At which share of Ba replaced by Sr does the density of BaTiO3 (cubic perovskite) come to 5.974 g/cm³? We accept results within 0.050 g/cm³. The calculations use PBE in the unnamed code. Only the following settings are possible for the runs: 0, 33.3, 66.7 and 100 %.

At 33.3 %, the first run gives 5.652 g/cm³.

That is too low. To find out which way to go, we make a second run at 0 %. The result is 5.964 g/cm³. This is within the tolerance, and the search is finished.